Using PBE in VASP, we look for the strain along [110] under uniaxial stress at which the uniaxial stress of MnFe3Ni3Pd (P4mm) equals -0.81 GPa to within 0.10 GPa. Keep in mind that calculations are available only at -1, -0.5, +0.5 and +1 %, so the answer has to be one of these settings.

At -0.5 %, the first calculation yields -0.60 GPa. So far the result is too high. Recall that more stretching needs more tensile stress. Following that, we try -1 % next and obtain -1.17 GPa. Between -1 % and -0.5 % there is no further setting to try, and neither of them is within the tolerance of the target, which lies between their results. The best we can report is -0.5 %, giving -0.60 GPa. If we draw a straight line between the two results, it crosses -0.81 GPa near -0.68 %.